Calculations with LDA in CP2K are used, one candidate at a time, to find which of 9 crystals of space group I-4 has an elastic constant C11 of 149 GPa to within 3 GPa. Listed in the following table is the volume per atom of each candidate, as obtained in earlier calculations.

| candidate | volume per atom (Å³) |
|---|---|
| BPS4 | 17.8 |
| BPO4 | 10.1 |
| AlGa4As5 | 22.2 |
| ZnCuAgGeS4 | 19.0 |
| BSbO4 | 12.6 |
| Ga4Sb2AsP | 24.1 |
| AlGaCdTe4 | 30.9 |
| YInAg2Se4 | 27.5 |
| GaNO4 | 10.6 |

Earlier results for crystals of space group I-4 show that those with a larger volume per atom mostly have a lower elastic constant C11. This guides the choice among the candidates.

A first calculation for Ga4Sb2AsP yields 107 GPa. Too low a result points to a smaller volume per atom, and BSbO4, at 12.6 Å³, is calculated next, yielding 84 GPa. With BSbO4, the result departs from the target rather than approaching it, so volume per atom does not account for everything. The search proceeds. Next comes BPO4, chosen for its smaller volume per atom of 10.1 Å³ because the last result was too low, and it yields 148 GPa. This crystal is therefore the one that was sought.